To find a crystal among 10 crystals of space group Cm with a band gap of 4.286 eV (within 0.200 eV), candidates were calculated one after another at the AM05 level using Quantum ESPRESSO 7.5. The crystal structures used in these calculations had previously been relaxed at the r2SCAN level. The mean atomic mass of each candidate, which was already known, is listed in the following table.

\begin{tabular}{lr}
\hline
candidate & mean atomic mass (u) \\
\hline
Ga3As2P & 65 \\
La2SiGeO7 & 45 \\
AlInAsP & 62 \\
AlGaAsN & 46 \\
AlInAs2 & 73 \\
Cu2GeS3 & 49 \\
Y2SiGeO7 & 36 \\
Ir3Te2Se4 & 128 \\
In3SbAs2 & 103 \\
Zr2Ta4WC7 & 84 \\
\hline
\end{tabular}

In earlier results for crystals of space group Cm, crystals with a higher mean atomic mass mostly had a smaller band gap, which guides the selection here.

For the first candidate, Ir3Te2Se4, the calculation gives 0.000 eV. The value lies below the target, and the next candidate, Ga3As2P, has a lower mean atomic mass of 65 u. It yields 0.796 eV. Being too low, this led us to a candidate with a lower mean atomic mass, namely Y2SiGeO7 (36 u), for which the calculation gives 4.554 eV. On a linear estimate, the target should be met at a mean atomic mass near 38 u. La2SiGeO7, with a mean atomic mass of 45 u, is the nearest of the remaining crystals and gives 4.399 eV. La2SiGeO7 reaches 4.399 eV and thus meets the target, after a total of four runs.